# Finding the biaxial strain in the (0001) plane that gives HfTiBN (R3m) a specified in-plane stress

The task is to find the biaxial strain in the (0001) plane at which the in-plane stress of HfTiBN (R3m) reaches -2.141 GPa, within 0.400 GPa. This is answered by calculations with PET-MAD-S 1.6 in UPET 0.3.1. Only the settings -1, -0.5, +0.5 and +1 % are available for the runs.

The search begins at +0.5 %, where the result is 2.236 GPa. It is known that more stretching needs more tensile stress. As the value so far is too high, the next setting lies on the side this indicates, and the run at -0.5 % gives -2.194 GPa.

This lies within the tolerance of the target value, and no further runs are needed. Interpolated between the runs, the value -2.141 GPa itself lies at about -0.488 %.